## Locating a wanted Young's modulus among crystals of space group Cm that contain nitrogen

The Young's modulus of 9 crystals of space group Cm that contain nitrogen is calculated one by one with PET-OMat-S in UPET 0.3.1 until one comes within 7.0 GPa of 276.8 GPa.

For each candidate, the formation energy is already known from earlier calculations and is given below.

```json
[
  {"candidate": "YSc2AlN4", "formation energy (eV/atom)": -1.61},
  {"candidate": "HfTiPb2N4", "formation energy (eV/atom)": -0.70},
  {"candidate": "Sc4GaB2N7", "formation energy (eV/atom)": -1.10},
  {"candidate": "Y3Sc4N7", "formation energy (eV/atom)": -1.83},
  {"candidate": "Hf2Ta2NbCN4", "formation energy (eV/atom)": -1.22},
  {"candidate": "Al3Ga3Sb2N4", "formation energy (eV/atom)": -0.40},
  {"candidate": "Sc2Al3InN6", "formation energy (eV/atom)": -1.12},
  {"candidate": "SiGeSn2N4", "formation energy (eV/atom)": -0.22},
  {"candidate": "ScAlIn2N4", "formation energy (eV/atom)": -0.70}
]
```

Since earlier results for crystals of space group Cm that contain nitrogen show that those with a higher formation energy mostly have a lower Young's modulus, the formation energy of each candidate offered a guide to where its Young's modulus would lie.

1. The first candidate is ScAlIn2N4, and its Young's modulus comes out as 158.4 GPa.
2. With the value too low, a candidate with a lower formation energy follows. YSc2AlN4, whose formation energy is -1.61 eV/atom, gives 277.1 GPa.

The search ends here, as this crystal is the one that was looked for.